The question is which of 12 crystals of four elements has a density of 3.987 g/cm³, within 0.300 g/cm³. We calculate the density one candidate at a time, with PBEsol in Quantum ESPRESSO.

For every candidate we already have the mean atomic mass, and the table gives it.

| candidate | mean atomic mass (u) |
|---|---|
| SrSe2C2N2 (C2/c) | 42.51 |
| Sr2ScNbO6 (P4/mmm) | 40.91 |
| Ta2NbVN4 (Pmm2) | 70.22 |
| LiTlGeF6 (F-43m) | 44.22 |
| Zr4Al2CO (P-3m1) | 55.86 |
| LiHg5O3F5 (R3m) | 82.35 |
| RuOs3GeSn3 (P1) | 137.56 |
| Co3RuSi2Ge2 (Cm) | 59.91 |
| BaCaI2F2 (R3m) | 78.20 |
| ZnCdSnO3 (P3m1) | 57.42 |
| Li4Zn4P3N (P-43m) | 33.02 |
| CaLi2PbO4 (I-42m) | 40.64 |

In earlier results for crystals of four elements, the mean atomic mass and the density mostly rise together: a higher mean atomic mass tends to come with a higher density. This informs which candidate we take.

First we calculate BaCaI2F2 and obtain 4.497 g/cm³.

Too high. The next candidate, Ta2NbVN4, has a lower mean atomic mass of 70.22 u and gives 11.520 g/cm³.

The result for Ta2NbVN4 went against the rule of thumb, away from the target. This shows the mean atomic mass is not the whole story, and the search continues. We are above the target, so we move to a lower mean atomic mass and take Li4Zn4P3N (33.02 u). The result is 3.951 g/cm³.

This is the crystal we were looking for, and the search ends here.